Setting the density of Si3GeSnC3 (P3m1) by adjusting the biaxial strain in the (10-10) plane

The question here is at which biaxial strain in the (10-10) plane the density of Si3GeSnC3 (P3m1) reaches 4.59 g/cm³, to within 0.01 g/cm³. We answer it with PBEsol calculations in GPAW 26.7.0. The runs are restricted to -0.75, 0, +0.75 and +1.5 %. No other settings can be used.

A first calculation at -0.75 % yields 4.68 g/cm³.
The current value is too high. It is known that stretching a crystal usually lowers its density, so +0.75 % is the sensible next step. The run at +0.75 % gives 4.59 g/cm³.
That is close enough to the target of 4.59 g/cm³, and the search stops after two runs.